For CdPb3S4 (R-3m), we search for the biaxial strain in the (0001) plane that brings the mean nearest-neighbour distance to 2.9492 Å, allowing a deviation of 0.0020 Å. All runs use PBE in VASP 6.6.1. Only the following settings are available for runs: 0, +1, +2 and +3 %.

At 0 %, the starting point, the result is 2.9164 Å. The value so far is too low. Since stretching a crystal usually moves its atoms apart, the next setting should be +1 %. The run at +1 % gives 2.9269 Å. Drawing a straight line through the last two results, we expect the target near +3.1 %. We run at +3 %, the closest setting available, and obtain 2.9484 Å. The value falls within the tolerance, so no further runs are needed. In all, the search took three runs.

It helps to see all the runs together. The table gives them in the order in which they were done.

\begin{tabular}{lr}
\hline
strain (\%) & mean nearest-neighbour distance (Å) \\
\hline
0 & 2.9164 \\
1 & 2.9269 \\
3 & 2.9484 \\
\hline
\end{tabular}